## Tuning the volume per atom of BaSrScNbO6 (P4/nmm) by strain along [110] under uniaxial stress

This search concerned the strain along [110] under uniaxial stress needed for BaSrScNbO6 (P4/nmm) to reach a volume per atom of 13.94 Å³, within 0.01 Å³. The volume per atom was calculated with PBE, using VASP. Runs were possible at -3.6, -2.4, -1.2 and 0 % and at no intermediate or further settings.

The first value obtained, at -2.4 %, was 13.85 Å³.

At this stage the result was too low. It is known that stretching a crystal usually gives it more volume, so the search moved to 0 %. There the value was 14.04 Å³.

A linear estimate from the last two runs put the target at about -1.3 %, so the next run was made at the nearest available setting, -1.2 %. It gave 13.94 Å³.

The search was therefore finished, having reached 13.94 Å³ within the tolerance.